Calculations with PET-OMat-S in UPET, made for one candidate at a time, are to find which of 11 crystals that contain molybdenum has a volume per atom of 10.351 Å³, within 0.200 Å³. The search can draw on the mean atomic mass of each candidate, already known and given in the table below.

| candidate | mean atomic mass (u) |
|---|---|
| Zr2MoC (P6_3/mmc) | 72.6 |
| W3Mo2 (I4/mmm) | 148.7 |
| WMo3 (P2_1/m) | 117.9 |
| V2MoN3 (Immm) | 40.0 |
| TaW2Mo (P4/mmm) | 161.1 |
| Co2Cu3IrWMo (Pm) | 97.6 |
| WMoO6 (P4/nmm) | 47.0 |
| Ta3WMo2N6 (P3) | 83.6 |
| TiMoC (I-4m2) | 51.9 |
| WMoSi4 (P4/mmm) | 65.4 |
| NbMo5N6 (P-3m1) | 54.7 |

The choice of candidates rests on earlier results for crystals that contain molybdenum: in these, a higher mean atomic mass usually comes with a larger volume per atom.

1. First, W3Mo2 is calculated. Its volume per atom comes out as 16.018 Å³.
2. Too high a result calls for a lower mean atomic mass. The choice falls on NbMo5N6, whose mean atomic mass is 54.7 u, and it gives 10.219 Å³.

With this result the search is complete after two runs, and this crystal is the one sought.